Calculations with CP2K, using optB88-vdW, are employed to determine the strain along [111] under uniaxial stress at which the uniaxial stress of KH (rock salt) equals 0.26 GPa to within 0.05 GPa. Calculations are, however, available only at -2, -1, +1 and +2 %, so the answer must be drawn from these settings alone.

At +2 %, the calculation yields 0.54 GPa.

-1 % is the setting taken next. The reasoning is straightforward: the value is at present too high, and more stretching needs more tensile stress. At -1 % the calculation gives -0.26 GPa.

A linear estimate from the last two points places the target near +0.9 %, so the next run is at +1 %, the closest setting available. It gives 0.27 GPa.

The target of 0.26 GPa is thereby met to within the tolerance, and the search stops here.